The maximum zone-centre phonon frequency without LO shift of NiICl (R3m) is to be brought to 238.3 cm⁻¹, within 0.8 cm⁻¹, by choosing the pressure. Calculations use PBE+D3(BJ) in GPAW. Only the settings 0, 1, 2 and 4 GPa are available for calculation.

At 0 GPa, the first run yields 222.5 cm⁻¹. A value that is too low at the end of the range leaves only one direction open. This was the case for the first run. The next run used 1 GPa. The calculation gave 226.8 cm⁻¹. From a straight line through the last two results, the target lies at about 3.7 GPa. The next run is at 4 GPa and gives 238.6 cm⁻¹. The deviation from 238.3 cm⁻¹ is within the tolerance. In total, the search took three runs.

The runs described above are summarized below in the order in which they were performed.

| pressure (GPa) | max. phonon at Γ, no LO shift (cm⁻¹) |
|---|---|
| 0 | 222.5 |
| 1 | 226.8 |
| 4 | 238.6 |